Choice of volume per atom for a required pressure in Co (fcc)

Task: find the volume per atom at which the pressure of Co (fcc) reaches -16 GPa, within 2 GPa. Calculations use revPBE in the unnamed code. The run grid is fixed at 9.673, 10.515, 10.935, 11.356 and 11.776 Å³. Points between these settings cannot be run.

Run 1 at 10.515 Å³ gives 0 GPa.

The last result was too high. The next step follows because a smaller volume means a higher pressure. It is 11.356 Å³, which gives -15 GPa. The target was -16 GPa. This result is within the tolerance, so the search stops.